Which of 12 crystals of space group Cmmm has a density of 6.91 g/cm³, to within 0.20 g/cm³? We calculate the density one candidate at a time with PBE+D3(BJ) in GPAW.

We already know the mean atomic mass of all candidates. It is listed here.

```
candidate     mean atomic mass (u)
Ni2Pt3Si3Ge2                  93.2
ZnCdO2                        52.4
AuBiF4                        80.3
TiBr2F2                       49.1
NbSbCl8                       49.8
AuBiH4                        68.3
AlCuCl4                       38.7
TiBr2Cl2                      55.7
OsI2F2                        96.4
MgZnO2                        30.4
SiPbN2F2                      50.2
GaCuCl4                       45.8
```

Earlier work on crystals of space group Cmmm shows that their densities mostly grow with their mean atomic masses, so the mean atomic mass of a candidate is a fair guide to its density.

The first candidate is MgZnO2, and its density comes out as 4.04 g/cm³. Too low, so we pick a higher mean atomic mass. For TiBr2Cl2, with 55.7 u, we get 2.64 g/cm³. The result for TiBr2Cl2 moved away from the target, against the rule of thumb. So the mean atomic mass is not all that counts. We continue the search. We need a higher value, so we choose Ni2Pt3Si3Ge2 with its higher mean atomic mass of 93.2 u. It gives 10.63 g/cm³. From the last two results, a linear estimate suggests a mean atomic mass of about 75.7 u. We take AuBiF4, the nearest remaining crystal at 80.3 u, and get 6.86 g/cm³. So this is the crystal that matches the target of 6.91 g/cm³, and the search ends.